Selecting one of the crystals of space group I-4m2 by its effective hole mass

Our task is to find, among 13 crystals of space group I-4m2, a crystal whose effective hole mass equals 0.370 mₑ within 0.080 mₑ. Calculations with PBE in VASP are carried out for one candidate at a time.

The band gap of each candidate is known from earlier calculations and is listed in the following table.

```
candidate  band gap (eV)
Y2AlInN4            1.63
NbSi2BiO8           1.09
Ca2CrWO8            2.75
TiSi4C5             1.00
Al4GaP5             1.63
NbBiO4              1.09
Y2GaInN4            1.39
ZrTiSi2O8           2.47
Na2TiPbO4           0.72
AlIn2As2P           0.45
Al2GaAs2P           1.30
ScSnSe2I            0.71
Si2Ge               0.56
```

The choice is guided by a tendency seen in earlier results for crystals of space group I-4m2: a larger band gap mostly goes with a larger effective hole mass.

The search starts at Ca2CrWO8, whose calculated effective hole mass is 7.001 mₑ.

Too high a value calls for a smaller band gap. The next candidate is AlIn2As2P, at 0.45 eV, and it yields 0.089 mₑ.

The last two results suggest, on a straight line, a band gap of about 0.54 eV. We therefore calculate Si2Ge, whose band gap of 0.56 eV is the closest remaining, and obtain 0.170 mₑ.

Since the value is too low, the next candidate should have a larger band gap. We choose ScSnSe2I (0.71 eV), which gives 0.320 mₑ.

This crystal is therefore the one sought, and the search ends here.